## Identification of a crystal with a target bulk modulus among crystals of two elements

The question to be answered is which of 10 crystals of two elements has a bulk modulus of 92.37 GPa, within 6.00 GPa. The bulk modulus is calculated for one candidate at a time with PBEsol in VASP. The table below lists the volume per atom of the candidates, taken from earlier calculations.

```
candidate            volume per atom (Å³)
TiRu2 (Cmmm)                        14.03
AlPt (CsCl type)                    14.33
Ga2S3 (Cc)                          21.23
FePd3 (Pmmm)                        13.95
Al2W (Cmmm)                         14.98
LaPt (Cmcm)                         24.31
Pt3S4 (Fd-3m)                       17.53
ZnTe (rock salt)                    22.69
Si7Ge (Pmm2)                        20.36
Li2O (antifluorite)                  8.04
```

Among crystals of two elements, a larger volume per atom has mostly been found to go with a lower bulk modulus. The choice of candidates is guided accordingly.

The first candidate is Pt3S4, and its bulk modulus is found to be 147.38 GPa.

This is too high, so a crystal with a larger volume per atom is taken next: Ga2S3, whose volume per atom is 21.23 Å³. It gives 35.84 GPa.

From a linear estimate based on the last two results, the target should be met at a volume per atom near 19.35 Å³. The closest candidate left is Si7Ge, with 20.36 Å³, for which 90.82 GPa is obtained.

The value of 90.82 GPa for Si7Ge is close enough to the target, so no further candidates are calculated.